### Exercise: choosing from films with (11-20) faces by electron affinity

The exercise asked which of 8 films with (11-20) faces had an electron affinity of 3.9 eV, within 0.1 eV. The electron affinity was calculated with WC in PySCF, one candidate at a time. All crystal structures had been relaxed beforehand with PBEsol.

The band gap of each candidate was already known from earlier calculations and is listed below.

| candidate | crystal structure | film | band gap (eV) |
|---|---|---|---|
| Al2SbP(11-20) | R3m | 4.1 Å | 1.827 |
| Al2AsP(11-20) | R3m | 5.9 Å | 0.222 |
| GeSnTeSe(11-20) | R3m | 8.4 Å | 0.591 |
| Ge5Te2Se2S(11-20) | R3m | 8.0 Å | 0.578 |
| AlInAsP(11-20) | P3m1 | 4.1 Å | 1.990 |
| AlP(11-20) | wurtzite | 3.9 Å | 2.182 |
| Pb2TeS(11-20) | R-3m | 8.7 Å | 1.007 |
| CdPbTe2(11-20) | R-3m | 8.8 Å | 0.467 |

Earlier data on films with (11-20) faces showed a larger band gap mostly paired with a smaller electron affinity. The next candidate was chosen with this in mind.

The search started with Al2AsP(11-20). Its electron affinity was 5.3 eV. The last value exceeded the target, so AlP(11-20), with its larger band gap of 2.182 eV, was calculated next, giving 3.9 eV. The result was within the tolerance of the target, which identified this crystal as the one sought.